Of 17 crystals that contain magnesium, we looked for one with a band gap of 5.76 eV to within 0.20 eV, calculating the band gap with G0W0@PBE in VASP for one candidate at a time. Before these calculations, the crystal structures were relaxed with LDA.

The mean atomic mass was already known for each candidate and is listed below.

```
candidate	structure	mean atomic mass (u)
MgZn2Se3	P3m1	65.3
MgZn2CdO4	P4/mmm	41.4
MgO	P4_2/mnm	20.2
MgZnO2	P-4m2	30.4
Mg3ZnO4	R-3m	25.3
Mg5ZnO6	P-3m1	23.6
Mg2SiGeO6	R3	24.5
MgSnO3	R-3	38.2
MgHf2ZnO6	R3	54.3
MgSiO3	R-3	20.1
Mg2ZnO3	P-3m1	27.0
MgSiN2	R3m	20.1
Mg2SiSnN4	I-4	31.4
Mg3SeS2	P3m1	36.0
MgO	zinc blende	20.2
MgZn2CdO4	P3m1	41.4
MgZnO2	R-3m	30.4
```

Earlier results for crystals that contain magnesium showed that those with a higher mean atomic mass mostly had a smaller band gap, and this guided the choice.

1. First, Mg5ZnO6 was calculated and gave 6.05 eV.
2. The result was above the target, so Mg3ZnO4 came next, at a higher mean atomic mass of 25.3 u. It gave 5.84 eV.

It met the target of 5.76 eV, so no further crystals were examined.